In this exercise, the pressure is varied until the longitudinal speed of sound of Ir (fcc) equals 5.702 km/s within 0.010 km/s. The values are calculated with PBEsol using Quantum ESPRESSO. Runs may be carried out at 0, 4, 8 and 12 GPa, and at no other settings.

We begin at 0 GPa, which yields 5.603 km/s. The first run was placed at one end of the range of settings, and its result came out too low. Only settings on one side are left to try, so the search moves to 8 GPa, which gives 5.787 km/s. From a linear estimate based on the last two runs, the target should be reached at about 4.3 GPa. The run at 4 GPa, the nearest possible setting, gives 5.697 km/s. This lies within the tolerance of the target, and the search ends here after three runs.